This search looked for a volume per atom of 22.039 Å³, within 0.500 Å³, among 10 crystals of two elements. The volume per atom was computed candidate by candidate with LDA in VASP 6.6.1. The mean atomic mass of each candidate was already known and is listed below.

| candidate | mean atomic mass (u) |
|---|---|
| SiGe7 (Cm) | 67 |
| BaAl4 (I4/mmm) | 49 |
| CdSe (zinc blende) | 96 |
| Ta3W5 (Pmmm) | 183 |
| Mg3Cu5 (C222) | 49 |
| Si2C (P3m1) | 23 |
| SiC (wurtzite) | 20 |
| IrSn2 (fluorite) | 143 |
| ZrGe (rock salt) | 82 |
| CoSi (CsCl type) | 44 |

The choice of candidates followed a trend seen in earlier results for crystals of two elements: where the mean atomic mass was higher, the volume per atom was mostly larger as well. First, CdSe was calculated. Its volume per atom came out as 27.335 Å³. Since the value exceeded the target, BaAl4 was chosen for its lower mean atomic mass of 49 u. Its result was 22.514 Å³. The match was found here, after two runs.